Problem: determine the strain along [100] under uniaxial stress that gives Ga2In6Te7S (Amm2) a volume per atom of 31.023 Å³ ± 0.030 Å³. Method: r2SCAN, as run in VASP. Calculations are available only at the following settings: -2, -1, 0, +1 and +2 %.

A first calculation at +2 % gives 31.597 Å³. Result so far: too high. Physical basis for the next step: stretching a crystal usually gives it more volume. Next setting: 0 %, giving 31.302 Å³. A linear estimate gives about -1.9 %. The next run uses the nearest available setting, -2 %, and yields 31.036 Å³. The target is reached within the tolerance after three runs, and the search ends here.